A phonon-limited resistivity at 300 K of 17.8 μΩ cm, within 2.0 μΩ cm, was sought among 12 crystals that contain titanium by calculating one candidate at a time with PBEsol in the unnamed code.

The following table gives the Drude plasma energy of the candidates, taken from earlier calculations.

```
candidate  structure  Drude plasma energy (eV)
Ti3Cu2Mo       P-3m1                       3.8
Sc2TiN3        P-3m1                       4.5
TiN        NiAs type                       4.6
TiW3           Fm-3m                       7.6
Ti3CN2         P-3m1                       6.6
TiPd2           Immm                       4.3
ZrTi2N          Cmmm                       3.6
Ti3MoGe2       P-3m1                       3.4
ZrTi2C          Cmmm                       4.0
TiVN          P4/nmm                       4.8
ZrTi2O          Cmmm                       3.7
Ti3MoSi2       P-3m1                       3.4
```

For crystals that contain titanium, earlier results indicate that the phonon-limited resistivity at 300 K is mostly lower where the Drude plasma energy is higher. This was taken into account when the candidates were chosen.

1. The calculation for TiW3, taken first, gave 6.8 μΩ cm.
2. This result is too low, so a candidate with a lower Drude plasma energy was taken next: Ti3CN2, with a Drude plasma energy of 6.6 eV. It gave 14.9 μΩ cm.
3. Too low a result led to the choice of a crystal with a lower Drude plasma energy, namely TiVN (4.8 eV), which yielded 15.0 μΩ cm.
4. As the value fell short of the target, Sc2TiN3, whose Drude plasma energy is lower at 4.5 eV, was calculated next and gave 20.0 μΩ cm.
5. The two most recent results, joined by a straight line, point to a Drude plasma energy of roughly 4.6 eV. TiN, with 4.6 eV, is the nearest remaining candidate, and its calculation gave 18.5 μΩ cm.

With this, the sought crystal was found after five runs in total.